The question is at which share of B replaced by Al the lattice parameter a of BN (wurtzite) reaches 3.11 Å, within 0.03 Å, and PBE+D3(BJ) calculations in CP2K are used to find it. The choice is restricted to 0, 25, 50, 75 and 100 %, since those are the only settings at which runs can be made.

At 50 %, the first result is 2.85 Å. This falls short of the target, but one point alone does not tell the direction, so the next run is at 75 %. It gives 2.98 Å. Drawing a straight line through the two most recent points puts the target near 100 %, so the next run is at 100 %, the closest setting available, and it yields 3.11 Å. That falls within the tolerance, so no further runs are needed.

Here is the full list of runs, in the same order as I went through them above.

```
share replaced (%)  a (Å)
50                   2.85
75                   2.98
100                  3.11
```